Among 11 crystals of space group Cm, we seek one with a Debye temperature of 449.7 K (within 10.0 K). Candidates are calculated singly, with PBEsol in the unnamed code, until one meets this.

For each candidate we already know the mean atomic mass, as listed below.

```json
[
  {"candidate": "FeCoNi4Pt3", "mean atomic mass (u)": 103.87},
  {"candidate": "ZnHg3Te2SeS", "mean atomic mass (u)": 129.17},
  {"candidate": "ZnCd2HgTe4", "mean atomic mass (u)": 125.15},
  {"candidate": "Sc2TiSiO7", "mean atomic mass (u)": 25.26},
  {"candidate": "CdCu2SnSeS3", "mean atomic mass (u)": 66.67},
  {"candidate": "WMoSiGe3", "mean atomic mass (u)": 87.63},
  {"candidate": "Na3Y3Se5S", "mean atomic mass (u)": 63.55},
  {"candidate": "In2SiGeO7", "mean atomic mass (u)": 40.21},
  {"candidate": "MgCdSeS", "mean atomic mass (u)": 61.94},
  {"candidate": "AlGa2Cd3Sb3Te3", "mean atomic mass (u)": 104.31},
  {"candidate": "Ge3Sn3Te3SeS2", "mean atomic mass (u)": 91.66}
]
```

Among crystals of space group Cm, a higher mean atomic mass has mostly gone together with a lower Debye temperature in earlier results, and this is used to choose among the candidates.

For the first candidate, Ge3Sn3Te3SeS2, the Debye temperature comes out at 244.7 K. Since the value falls short of the target, the next candidate should have a lower mean atomic mass. This is In2SiGeO7, at 40.21 u, which yields 443.7 K. Since this agrees with 449.7 K, the crystal sought has been found, after two runs.